# Ge5SnN8 (Pm): setting the minimum direct gap by way of the biaxial strain in the (100) plane

For Ge5SnN8 (Pm), where does the minimum direct gap hit 2.619 eV, to within 0.008 eV, as we vary the biaxial strain in the (100) plane? We find out with HSE06 in the unnamed plane-wave code. Before any of this, the structures had been relaxed with a different method, PBE. Now, runs can be done at -1, -0.5, 0, +0.5 and +1 %, but not at any other setting.

The first run is at 0 %, and it comes out at 2.715 eV. We're too high, and we need a second point to see the trend, so we run at −0.5 %. The result is 2.755 eV. The linear estimate from the last two runs is about +1.20 %. We take +1 %, as close as we can get, which gives 2.617 eV. That is close enough, and with three runs made the search is finished.

To keep track of everything, the table below collects every run described above, in the order it was made.

```
strain (%),minimum direct gap (eV)
0,2.715
-0.5,2.755
1,2.617
```